For ZnCr2S4 (spinel), the share of Cr replaced by Al is sought at which the lattice parameter a equals 10.067 Å, within 0.002 Å. Calculations with PET-OMat-S, carried out in UPET, provide the answer. Calculations can be performed only at the following settings: 0, 25, 50, 75 and 100 %.

The initial run is made at 25 %. It gives 10.044 Å.

As the result is too low and its dependence on the setting is not yet known, a second run is carried out at 75 %. The value obtained is 10.068 Å.

The deviation from the target is within the tolerance, and the search ends here.

If one interpolates between the runs, the setting for exactly 10.067 Å is about 72.9 %.